**Which of the crystals of space group I4/mmm has the wanted shear modulus**

Among 12 crystals of space group I4/mmm, find one with a shear modulus of 72.58 GPa to within 2.00 GPa. Each candidate needs its own PBEsol calculation in the unnamed code.

Each candidate's formation energy is already known from earlier work. Here they are.

```
candidate   formation energy (eV/atom)
Y2CuO4                         -2.7655
Al4CuW                         -0.1076
Al4CuMo                        -0.1843
AlCuPd2                        -0.6473
NbNi2Si2                       -0.6563
TaNi2Si2                       -0.5765
Al4CoNiRu2                     -0.6487
Nb8Sn                          -0.0507
Nb2Mo                          -0.0990
Ce2CuO4                        -2.7203
TiAl4Cu                        -0.0088
InAu2                          -0.1575
```

Among crystals of space group I4/mmm, a higher formation energy mostly goes with a lower shear modulus. We use this to choose the next candidate.

We begin with NbNi2Si2. It gives 87.18 GPa. A higher formation energy should bring the value down. So we try Nb8Sn, at -0.0507 eV/atom. The result is 39.04 GPa. A straight line through the last two results puts the target at a formation energy of about -0.4726 eV/atom. Of the candidates left, TaNi2Si2 comes nearest, at -0.5765 eV/atom, and it gave 83.85 GPa. That is too high. So we pick a crystal with a higher formation energy: Al4CuW, whose formation energy is -0.1076 eV/atom. It gives 73.39 GPa. That is the crystal we wanted. It took four runs.